Lattice parameter c of InBN2 (R3m) tuned by pressure

Calculations with PBE in GPAW were used to find the pressure that brought the lattice parameter c of InBN2 (R3m) to 15.538 Å, within 0.005 Å. Only the settings 0, 2, 4 and 8 GPa were available for runs.

The series began at 0 GPa, with a result of 15.588 Å.

So far the result was too high. It is known that pressure usually shortens the lattice parameters. On that basis 4 GPa was chosen next. It gave 15.539 Å.

That met the target within the tolerance. The search was closed after two runs.